# Matching a set minimum optical phonon frequency within a group of crystals that contain phosphorus

A minimum optical phonon frequency of 127.78 cm⁻¹, within 4.00 cm⁻¹, is sought among 9 crystals that contain phosphorus. Candidates are calculated one after another with PBE in VASP. The following table shows the mean nearest-neighbour distance for each candidate, taken from earlier calculations.

```
candidate         mean nearest-neighbour distance (Å)
Al2Ga3InP6 (Pm)                                2.3964
Al8AsP7 (Cm)                                   2.3876
Al4AsP3 (Cm)                                   2.3924
Hf2Sn2PI (P4mm)                                2.8801
NaSnP (P6_3mc)                                 2.7410
In4AsP2N (R3m)                                 2.4498
B2SbP (P3m1)                                   2.0482
ScPO4 (I4_1/amd)                               1.6576
In3AsP2 (Imm2)                                 2.5950
```

Earlier results for crystals that contain phosphorus show that those with a larger mean nearest-neighbour distance mostly have a lower minimum optical phonon frequency. This trend guided the choice of candidates.

Al2Ga3InP6 is calculated first. Its minimum optical phonon frequency comes out as 63.29 cm⁻¹.

The result is too low. The next crystal, ScPO4, has a smaller mean nearest-neighbour distance of 1.6576 Å. It yields 130.46 cm⁻¹.

This crystal is the one sought. The search needed two runs in total.